We have 11 crystals that contain phosphorus and want the one whose density is 5.63 g/cm³, give or take 0.10 g/cm³. Each candidate is calculated separately with PBEsol in the unnamed plane-wave code. The table below gives the known mean atomic mass of each candidate.

| candidate | structure | mean atomic mass (u) |
|---|---|---|
| ZrP | P6_3/mmc | 61 |
| BP | wurtzite | 21 |
| NbPS | Immm | 52 |
| WP2 | Cmc2_1 | 82 |
| AlP | zinc blende | 29 |
| Ga2PN | R3m | 46 |
| ZnSiP2 | I-42d | 39 |
| CdSiP2 | chalcopyrite | 51 |
| Ga8Sb5P3 | R3m | 79 |
| YZnCuP2 | P3m1 | 56 |
| Si3P4 | I-43d | 30 |

Earlier results for crystals that contain phosphorus show that those with a higher mean atomic mass mostly have a higher density. That is a useful guide when choosing the next candidate.

First up is Si3P4, with a density of 2.75 g/cm³. Too low. A higher mean atomic mass should help, so ZrP is next, with a mean atomic mass of 61 u, and it gives 5.60 g/cm³. So this crystal is the one, found after two runs.